**A survey of crystals that contain lanthanum in pursuit of a target transverse speed of sound**

One at a time, 17 crystals that contain lanthanum are examined with PET-OMat-S+D3(BJ) in UPET to find a crystal whose transverse speed of sound comes to 3.133 km/s, within 0.100 km/s.

For each candidate, the volume per atom is already known from previous calculations:

```
candidate             volume per atom (Å³)
LaAgSe2 (P2_12_12_1)                 26.61
LaInSe3 (Pnma)                       26.06
LaScO3 (P-6m2)                       18.56
LaYCl6 (P-6)                         24.63
La3LuN4 (Pm-3m)                      17.09
LaFe2BiO6 (R3)                       12.40
LaScB2S6 (R-3)                       21.50
NaLaMgMoO6 (F-43m)                   11.94
LaLuO3 (P-6m2)                       19.71
LaScSe3 (Pnma)                       25.04
LaSc5GaN7 (Cm)                       12.10
RbKLa2Se4 (C2/m)                     32.39
LaYSe3 (Pnma)                        27.49
LaSc6InN8 (C2/m)                     12.36
RbKLa2S4 (C2/m)                      29.12
KLaBrN (R3m)                         24.91
La2Se2S (P-6m2)                      33.91
```

Among crystals that contain lanthanum, previous calculations indicate that a larger volume per atom usually goes with a lower transverse speed of sound. This trend informs which candidate to examine next.

Beginning with LaSc6InN8, the transverse speed of sound is found to be 4.624 km/s. The result exceeds the target, and the search turns to a larger volume per atom. The choice is KLaBrN, at 24.91 Å³, which yields 2.144 km/s. A linear estimate from the last two results gives a volume per atom of about 19.91 Å³. LaLuO3 is nearest among those left. Its volume per atom is 19.71 Å³, and it gives 2.333 km/s. Too low, then. Moving to a smaller volume per atom leads to La3LuN4 (17.09 Å³), for which the calculation returns 3.176 km/s. That matches the target of 3.133 km/s, so this crystal is the one being looked for.